Our goal is a crystal with an elastic constant C11 of 85.0 GPa, within 1.0 GPa, among 8 crystals that contain arsenic. With r2SCAN+D4 in the unnamed code, we calculate one candidate at a time until we find one. Before starting, we gather the mean nearest-neighbour distance of each candidate from earlier calculations in the following table.

\begin{tabular}{lrr}
\hline
candidate & structure & mean nearest-neighbour distance (Å) \\
\hline
AlAs & zinc blende & 2.45 \\
InAs & zinc blende & 2.64 \\
Al3BAs4 & P-43m & 2.26 \\
BAs & zinc blende & 2.06 \\
In3AsP2 & I-4m2 & 2.57 \\
GaAlAs2 & R3m & 2.45 \\
CaMg2As2 & P-3m1 & 2.72 \\
GaAs & zinc blende & 2.44 \\
\hline
\end{tabular}

The choice of candidates is guided by earlier results for crystals that contain arsenic, in which a larger mean nearest-neighbour distance mostly comes with a lower elastic constant C11. As a first candidate we take AlAs, which gives 118.4 GPa. Since we are above the target, the next candidate should have a larger mean nearest-neighbour distance. We choose In3AsP2, whose mean nearest-neighbour distance is 2.57 Å, and get 117.3 GPa. Because the value is above the target, we look for a larger mean nearest-neighbour distance and take InAs (2.64 Å). Its result is 84.4 GPa. The search among the crystals is complete, since this one meets the target of 85.0 GPa.